Which of 12 chlorine vacancies has a defect formation energy of 3.11 eV, within 0.10 eV? We calculate the defect formation energy one candidate at a time with PBE in Quantum ESPRESSO 7.5. Earlier calculations already provide the maximum shift of a host atom for every candidate, listed here.

| candidate | crystal structure | defect | max. shift of a host atom (Å) |
|---|---|---|---|
| LuBi2ClO4 | P4/mmm | Cl vacancy, cell of 31 atoms | 0.02 |
| NaCl | rock salt | Cl vacancy, cell of 31 atoms | 0.03 |
| K3Mn2Cl7 | I4/mmm | Cl vacancy (site 3 of 3), cell of 23 atoms | 0.29 |
| RbNiCl3 | P6_3/mmc | Cl vacancy, cell of 29 atoms | 0.15 |
| CdCl2 | – | Cl vacancy, sheet, cell of 35 atoms | 0.16 |
| CsMgCl3 | P6_3/mmc | Cl vacancy, cell of 29 atoms | 0.11 |
| CsRbClF | P4mm | Cl vacancy, cell of 31 atoms | 0.07 |
| CsK3Cl4 | Pm-3m | Cl vacancy (next to 6 K), cell of 31 atoms | 0.08 |
| CsSrCl3 | Cmcm | Cl vacancy (4-fold site), cell of 29 atoms | 0.06 |
| Li6ZnCl8 | Fm-3m | Cl vacancy (6-fold site), cell of 29 atoms | 0.02 |
| CsScCl3 | P6_3/mmc | Cl vacancy, cell of 29 atoms | 0.13 |
| Au2BrCl | I4_1md | Cl vacancy, −2.4% biaxial strain in the (001) plane, cell of 31 atoms | 0.84 |

Among chlorine vacancies, a larger maximum shift of a host atom has mostly gone with a lower defect formation energy in earlier results, and the search uses this as a guide.

The calculation for the Cl vacancy in CsMgCl3, the first candidate, yields a defect formation energy of 4.28 eV. To bring the value down, the next candidate has a larger maximum shift of a host atom. This is the Cl vacancy in K3Mn2Cl7 at 0.29 Å, giving 3.16 eV. With this, the crystal that was looked for is found.